Setting the bulk modulus of InN (rock salt) by share of In replaced by Sc

For InN (rock salt), which share of In replaced by Sc gives a bulk modulus of 191.32 GPa within 1.00 GPa? Calculations with r2SCAN in VASP answer this. Results can be obtained only for 0, 25, 50, 75 and 100 %.

First run, at 50 %: 198.54 GPa. Above target. We try 100 % to learn which way to move. It gives 212.33 GPa. By a straight line through the last two results, the target lies at about 24 %. Closest setting: 25 %. It gives 192.00 GPa. 192.00 GPa at 25 % is close enough to 191.32 GPa. The search ends after three runs.

Run log, in chronological order:

```
share replaced (%),bulk modulus (GPa)
50,198.54
100,212.33
25,192.00
```